Below, 12 crystals that contain zirconium are examined one at a time until one has a formation energy within 0.0800 eV/atom of −0.5084 eV/atom. Each formation energy is calculated with PBEsol in GPAW 26.7.0. We already have the mean nearest-neighbour distance of every candidate from earlier calculations. These values are:

| candidate | structure | mean nearest-neighbour distance (Å) |
|---|---|---|
| CaZrCo2O6 | R32 | 1.94 |
| ZrTi2CN2 | I4mm | 2.10 |
| CaZrIr4 | F-43m | 2.77 |
| ZrNiSi2 | Pmn2_1 | 2.45 |
| ZrVS8 | P422 | 2.22 |
| ZrHfGe2O6 | R3m | 1.99 |
| ZrHfTi2Si2Ge2 | Pm | 2.57 |
| ZrHfTiSiO8 | I-4m2 | 1.79 |
| MgZrSb2 | R-3m | 2.91 |
| Zr2HfN3 | Immm | 2.25 |
| ZrHfCO | P4/mmm | 2.28 |
| Zr4AlIn | P-6m2 | 2.85 |

We rely on a trend seen in earlier results for crystals that contain zirconium. Those with a larger mean nearest-neighbour distance mostly have a higher formation energy.

First we calculate ZrVS8, which gives −0.7317 eV/atom.

Too low. Moving to a larger mean nearest-neighbour distance, the search takes ZrHfCO, at 2.28 Å, which returns −1.7563 eV/atom.

The rule of thumb fails for ZrHfCO, whose result lies further from the target. So the mean nearest-neighbour distance is not the only thing that counts. We continue the search. Since the value falls short of the target, CaZrIr4 was taken next because of its larger mean nearest-neighbour distance of 2.77 Å. The result is −0.5355 eV/atom.

This crystal meets the target of −0.5084 eV/atom, and the search stops after three runs.